I ran MACE-MPA-0 in MACE to find the biaxial strain in the (100) plane at which TiTaSi4 (Amm2) reaches an in-plane stress of 2.3 GPa. The tolerance was 0.5 GPa. The settings available to me are -1.6, -0.8, +0.8 and +1.6 %, and nothing in between.

The first run, at +1.6 %, gives 4.8 GPa. Right now the value is too high. Since more stretching needs more tensile stress, I moved to −0.8 %. The value there is −2.5 GPa.

A straight line through the last two runs reaches the target at about +0.78 %. The nearest available setting is +0.8 %, which gives 2.5 GPa. This hits the target: +0.8 % gives 2.5 GPa.

I have put every run in the table below, in order.

```
strain (%),in-plane stress (GPa)
1.6,4.8
-0.8,-2.5
0.8,2.5
```